**How the pressure can bring NaBr (rock salt) to a wanted volume per atom**

This part of the report searches for the pressure that gives NaBr (rock salt) a volume per atom of 22.71 Å³, within 0.30 Å³, based on calculations with PBE in Quantum ESPRESSO 7.5. Only the settings 0, 2, 4, 6 and 8 GPa were available for the runs.

A first run was made at 4 GPa and gave 23.81 Å³. It is known that pressure lowers the volume per atom. As the current value was too high, this pointed towards 8 GPa, and that run returned 21.75 Å³.

According to a straight line through the last two points, the target lies at about 6.1 GPa. The nearest setting that can be used is 6 GPa, which gives 22.66 Å³. Since this result lies within the tolerance, the search was complete after three runs.